The aim is to find the biaxial strain in the (0001) plane at which the band gap of BN (R3m) reaches 3.96 eV, within 0.01 eV, using LDA calculations in GPAW. Runs are possible only at the following settings: -1, 0, +1 and +2 %.

A first run at 0 % comes out at 3.91 eV.

That is too low, and one run does not show which way to go, so a second run follows at +1 %. It gives 3.85 eV.

Following a linear estimate from the last two results, the target lies near -0.8 %, so the next run is at -1 %. It gives 3.96 eV.

Being within the tolerance, this result concludes the search.